Calculations with PBE (GPAW 26.7.0) were used to establish which biaxial strain in the (100) plane brings the density of GeO2 (rutile) to 5.884 g/cm³, with a tolerance of 0.006 g/cm³. Runs are restricted to 0, +0.8, +1.6 and +2.4 %.

At 0 %, the initial value is 5.928 g/cm³.

It is known that stretching a crystal usually lowers its density. With the current value too high, +0.8 % is chosen next and yields 5.888 g/cm³. Since this is within the tolerance, no further runs are needed, and the search is complete after two runs.